## Search for a given effective electron mass in crystals that contain gallium

Aim: among 16 crystals that contain gallium, find one with an effective electron mass of 0.165 mₑ, within 0.020 mₑ. Candidates are calculated one by one with PBE in VASP 6.6.1.

The band gap of every candidate is known from earlier calculations and listed below.

| candidate | band gap (eV) |
|---|---|
| Cs2GaAgCl6 (P-3m1) | 2.4 |
| AlGaIn6S8 (Amm2) | 1.0 |
| NaLi2Ga3Se3S3 (P31m) | 0.9 |
| AlGaN2O8 (C2) | 4.2 |
| ScGa2As3 (Cm) | 0.5 |
| GaInP2 (Pca2_1) | 1.0 |
| Y5GaN6 (P3m1) | 0.9 |
| Sc4GaIn2N7 (Imm2) | 1.1 |
| ZnAl3GaCdO8 (P-1) | 1.9 |
| Al2Ga3InN6 (Pm) | 1.5 |
| Al2Ga3In3P8 (P3m1) | 0.8 |
| GaIn3P4 (P-43m) | 0.6 |
| GaInO3 (P6_3/mmc) | 1.3 |
| GaP (R-3m) | 0.8 |
| GaInSiGeO7 (P1) | 2.5 |
| Sc4Al2GaInO12 (R3) | 3.7 |

The choice is guided by earlier results for crystals that contain gallium: a larger band gap has mostly come with a larger effective electron mass. Starting with GaInP2, the calculated effective electron mass is 0.074 mₑ. Since the result falls short of the target, the next candidate is chosen with a larger band gap. This is Al2Ga3InN6, with a band gap of 1.5 eV, and its calculation yields 0.174 mₑ. This crystal is the one the search was looking for.